Na2MgSn (P6_3/mmc): strain along [0001] under uniaxial stress required for a target volume per atom

The question is at which strain along [0001] under uniaxial stress the volume per atom of Na2MgSn (P6_3/mmc) reaches 27.62 Å³, within 0.03 Å³. Calculations with PBEsol in VASP answer it. Runs could be performed at -1, 0, +1 and +2 % and at no other settings.

The search starts at −1 %, which gives 26.93 Å³.
It is known that stretching a crystal usually gives it more volume. As the current value is too low, the next run uses 0 % and gives 27.16 Å³.
Drawn through the last two runs, a straight line meets the target at about +2.0 %. The next run is at +2 %, the nearest setting, and gives 27.63 Å³.
This lies within the tolerance, and the search ends after three runs.